## Finding the pressure at which CuPt3 (Pmmm) reaches a target lattice parameter a

For CuPt3 (Pmmm), the aim is to find the pressure at which the lattice parameter a comes to 2.754 Å, within 0.002 Å, using PBE calculations in CP2K. Within this work, runs are possible at 0, 2.5, 5, 7.5 and 10 GPa and at no other settings.

First, 0 GPa is tried, giving 2.770 Å. It is known that pressure usually shortens the lattice parameters. With the present value too high, the next run therefore uses 5 GPa, which yields 2.753 Å. With this value inside the tolerance, the search is complete after two runs. Between the runs, interpolation places exactly 2.754 Å at about 4.71 GPa.